The task: find the thickness of a film with (11-20) faces at which Li2HCl (R-3m) has a surface energy of 0.426 J/m², give or take 0.007 J/m². Each trial is an r2SCAN calculation run in VASP. Only the settings 5, 8.3, 11.6 and 15 Å are open to us, so we work with these.

As a starting point we take 11.6 Å, which gives 0.315 J/m².
Since the result is too low and one point says nothing about the trend, we also try 8.3 Å. This gives 0.352 J/m².
Since the last change went the right way but not far enough, the next setting is 5 Å. It gives 0.428 J/m².
That is close enough to the target of 0.426 J/m², and we can stop.